Goal: an electron affinity of 4.24 eV, to within 0.03 eV. The candidates are 9 films that contain aluminium. HSE06@PBE calculations in GPAW are run for one at a time. The geometry was not relaxed here. That step used PBEsol beforehand.

Earlier calculations give the band gap of each candidate. The table lists them.

\begin{tabular}{lrrr}
\hline
candidate & crystal structure & film & band gap (eV) \\
\hline
AlGa3In2As6(10-10) & P31m & 18.4 Å & 1.3 \\
AlGa3In2N6(10-10) & P31m & 4.9 Å & 1.9 \\
Al2Ga4BiSbP4(11-20) & – & 8 Å, Bi at the surface & 1.4 \\
InAlSb2(11-20) & P3m1 & 4.5 Å & 2.0 \\
Al2SbP(11-20) & P3m1 & 4.1 Å & 2.3 \\
Al6SbAsP4(010) & Cm & 17.9 Å & 1.2 \\
AlGaInP3(110) & C222\_1 & 15.9 Å & 1.4 \\
AlInAsP(11-20) & P3m1 & 4.1 Å & 2.6 \\
LiAlS2(11-20) & P3m1 & 7.5 Å & 3.8 \\
\hline
\end{tabular}

Earlier results for films that contain aluminium show a trend. Those with a larger band gap mostly have a smaller electron affinity. This guides the choice.

First up: AlGaInP3(110), with an electron affinity of 4.16 eV. Too low. We move to a smaller band gap and pick Al6SbAsP4(010) (1.2 eV). The result is 4.25 eV. The result matches 4.24 eV within the tolerance. The search among the crystals stops here.